At which biaxial strain in the (0001) plane does the minimum direct gap of MgZnSe2 (P3m1) reach 1.39 eV, within 0.01 eV? Calculations with LDA in GPAW 26.7.0 answer this. The crystal structures were relaxed beforehand with PBEsol, a different method from the one used for these values. Calculations are available only at the following settings: -1, 0, +1 and +2 %.

A first run at 0 % yields 1.46 eV. The value is too high. Since one run cannot tell us in which direction to move, we try a second setting, +2 %, and obtain 1.26 eV. A linear estimate from the last two runs puts the target at about +0.7 %. The nearest setting we can use is +1 %, and it gives 1.39 eV. This lies close enough to the target, and we stop here.